We search among 13 crystals of space group P4/mmm for a crystal with a volume per atom of 11.3 Å³, within 1.0 Å³. We calculate the volume per atom for one candidate at a time with PBE in CP2K 2026.2.

We list the known mean atomic mass of the candidates below.

```
candidate   mean atomic mass (u)
InSb                         118
LiGaO2                        27
TiNbCo2                       65
TlBiTeSe                     155
MgGaHC                        27
TiGe2SnO6                     41
MgNbC2                        35
Ba2SeS                        96
BaSr2Hf3O9                    66
CdSnO2                        66
BaCaSn2O6                     51
Rb5ICl4                       70
AlMoN2                        38
```

In earlier results for crystals of space group P4/mmm, crystals with a higher mean atomic mass mostly show a larger volume per atom. The search relies on this trend.

TlBiTeSe comes first, with a calculated volume per atom of 31.8 Å³.

This is too high, so we turn to a crystal with a lower mean atomic mass: Ba2SeS, with a mean atomic mass of 96 u, gives 35.3 Å³.

Against expectation, the result for Ba2SeS is further from the target, so the mean atomic mass gives only partial guidance. We keep searching. Since the result is too high, the next candidate has a lower mean atomic mass. LiGaO2 (27 u) gives 8.8 Å³.

A straight line through the last two results puts the target at a mean atomic mass of about 34 u. Of the remaining candidates, MgNbC2 comes closest (35 u) and gives 11.4 Å³.

The value matches the target of 11.3 Å³ within the tolerance, so this crystal ends the search after four runs.